# Which share of Zn replaced by Cd sets the lattice parameter a of ZnS (zinc blende) to a given value

The aim is the share of Zn replaced by Cd at which ZnS (zinc blende) has a lattice parameter a of 5.789 Å (tolerance 0.020 Å). Runs were done with PBE in GPAW 26.7.0. There are no runs outside 0, 25, 50, 75 and 100 %, so intermediate settings cannot be checked.

A first run at 25 % yields 5.561 Å. That is too low, and one run does not show which direction helps, so I ran 75 % as well: 5.795 Å.

That is close enough to 5.789 Å to be within the tolerance, so no further runs are needed. For exactly 5.789 Å, interpolation between the runs gives about 73.7 %.